**Determination of the share of Ga replaced by Sc that yields a prescribed shear modulus in GaCuO2 (R-3m)**

The aim is a shear modulus of 55.26 GPa for GaCuO2 (R-3m), with a tolerance of 0.60 GPa. The required share of Ga replaced by Sc is located by a series of PET-OMAD-S calculations in UPET. The settings considered here are restricted to 0, 33.3, 66.7 and 100 %.

An initial run is made at 66.7 % and results in 49.47 GPa. This value is too low, and a single run does not show in which direction to proceed, so a second run is made at 0 %. It gives 55.51 GPa.

The target is thus reached within the tolerance, and the search was completed after two runs. An exact value of 55.26 GPa would correspond, by interpolation between the runs, to roughly 2.8 %.